At which share of S replaced by Se does TaS2 (single layer) attain a lattice parameter a of 3.465 Å, to within 0.004 Å? This was determined from MACE-MPA-0 calculations performed with MACE. Calculations are available only at the following settings: 0, 16.7, 66.7, 83.3 and 100 %.

The first setting, 83.3 %, gives a value of 3.477 Å.

This is too high, and since the direction of change is not yet known, a second run was made at 66.7 %. It gives 3.459 Å.

Although the target of 3.465 Å is bracketed by the results at the adjacent settings 66.7 % and 83.3 %, neither result lies within the tolerance. Of the two, 66.7 % comes closest, giving 3.459 Å. Interpolating linearly between them places the target near 72 %.